Selecting from crystals that contain germanium by target formation energy

Among 11 crystals that contain germanium, the task is to find a crystal whose formation energy is −1.54 eV/atom to within 0.06 eV/atom. The formation energy is calculated with PBEsol, in VASP 6.6.1, candidate by candidate.

The mean nearest-neighbour distance of each candidate, from earlier calculations, is listed below.

```
candidate,mean nearest-neighbour distance (Å)
PtGe3S4 (Pmmm),2.55
Zr2Si3GeO12 (P2),1.69
PdGeO2 (P4/mmm),2.13
CuAgPdGe (F-43m),2.66
TiW2Si5Ge (I4mm),2.62
Ti3GeN4O2 (P1),1.82
SrHfCu8Ge2 (Cmmm),2.54
Zn3Ge2As2O2 (I4/mmm),2.33
HfSiGeSnS8 (P2),2.27
CoNi3SiGe (P3m1),2.32
Ge5Sn3 (P-43m),2.55
```

Among crystals that contain germanium, a larger mean nearest-neighbour distance has mostly gone with a higher formation energy in earlier results. The choice follows this.

First comes CuAgPdGe. Its formation energy is −0.09 eV/atom. The last result is too high, so a crystal with a smaller mean nearest-neighbour distance comes next: PdGeO2, at 2.13 Å. It gives −0.44 eV/atom. As the value is above the target, Zr2Si3GeO12 is chosen next for its smaller mean nearest-neighbour distance of 1.69 Å. It yields −2.83 eV/atom. Drawing a straight line through the last two points gives a mean nearest-neighbour distance of roughly 1.93 Å. Nearest among the rest is Ti3GeN4O2 (1.82 Å), yielding −1.57 eV/atom. Close enough to −1.54 eV/atom, so this crystal is the one looked for.